We have 11 crystals of space group Imma and want one with a formation energy of -1.856 eV/atom, allowing 0.070 eV/atom. Calculations with PBEsol in the unnamed plane-wave code are made for one candidate at a time. Earlier calculations have already provided the mean nearest-neighbour distance for all candidates. They are collected in the following table.

```
candidate   mean nearest-neighbour distance (Å)
NbCoRu                                    2.554
Fe2RuSn3                                  2.598
BaCu2PbTe4                                2.740
AlCuW                                     2.526
BaHfCr2O7                                 1.969
LiMn2O4                                   1.876
FeCo                                      2.414
TiCoCu                                    2.474
MgZnSiS4                                  2.339
LiTaTeO6                                  1.998
LiPTeO6                                   1.798
```

Among crystals of space group Imma, a larger mean nearest-neighbour distance has mostly gone together with a higher formation energy in earlier results, and this guides our choice.

The first candidate is MgZnSiS4, and its formation energy comes out as -0.780 eV/atom. This is too high, so we turn to a crystal with a smaller mean nearest-neighbour distance: BaHfCr2O7, whose mean nearest-neighbour distance is 1.969 Å. It gives -2.446 eV/atom. Joining the last two results by a straight line, we expect the target at a mean nearest-neighbour distance near 2.100 Å. The closest remaining candidate is LiTaTeO6 (1.998 Å), which gives -1.883 eV/atom. This crystal meets the requirement, which completes the search.